For Ag (bcc), the pressure is to be found at which the volume per atom comes to 17.3 Å³ ± 0.1 Å³. Each setting is calculated with MACE-MPA-0 in MACE. The possible settings for a run are limited to 0, 2.5, 5, 7.5 and 10 GPa, so the answer has to be found among these values.

Run 1 is made at 0 GPa. It gives 18.3 Å³. The present result is too high, and pressure lowers the volume per atom. This points to 2.5 GPa as the next setting. There the value comes out at 17.7 Å³. A linear estimate from the last two points puts the target near 4.2 GPa, so the run is made at 5 GPa, the closest setting available, and gives 17.3 Å³. That is within the tolerance, and no further run is needed.

The following table gathers the runs described so far, listed in the sequence in which they were performed.

```
pressure (GPa)  volume per atom (Å³)
0                               18.3
2.5                             17.7
5                               17.3
```